Finding the shear strain between [010] and [001] that gives Si3Ge3N8 (Cc) the wanted minimum direct gap

For Si3Ge3N8 (Cc), I look for the shear strain between [010] and [001] that brings the minimum direct gap to 3.54 eV, with a tolerance of 0.01 eV. Each run is a PBE calculation in SIESTA. All structures come from an earlier relaxation with PBEsol. For this question, I am limited to 0, +1.5, +3 and +4.5 %.

I begin at 0 %, which gives 3.62 eV. Since I began at an extreme setting and the value was too high, every remaining candidate lies on one side of it. I therefore move to +3 % and obtain 3.59 eV. I am moving the right way but have not arrived yet. The next run, at +4.5 %, gives 3.54 eV. This is within the tolerance, so the search ends here.